The task is to find, among 10 crystals of space group P2/c that contain oxygen, one with a minimum direct gap of 4.8 eV, give or take 0.1 eV. Candidates are calculated one by one with HSE06@PBE in GPAW. Each structure had first been relaxed with PBEsol, a separate method from that used for the calculations themselves.

For every candidate, the mean atomic mass is known in advance:

\begin{tabular}{lr}
\hline
candidate & mean atomic mass (u) \\
\hline
ZnWO4 & 52.2 \\
TaInO4 & 60.0 \\
MgNb2O6 & 34.0 \\
MgWO4 & 45.4 \\
TaGaO4 & 52.4 \\
ZrHfO4 & 55.6 \\
NbAlO4 & 30.6 \\
LuTaO4 & 70.0 \\
TaAlO4 & 45.3 \\
NbInO4 & 45.3 \\
\hline
\end{tabular}

Looking at earlier results for crystals of space group P2/c that contain oxygen, a higher mean atomic mass generally comes with a larger minimum direct gap. This trend, limited to crystals of space group P2/c that contain oxygen, shapes the search.

We start with TaInO4, which gives 5.7 eV. The last result is too high. Going to a lower mean atomic mass means ZnWO4, with 52.2 u, and its result is 4.8 eV. That settles it: this is the crystal that meets the target of 4.8 eV.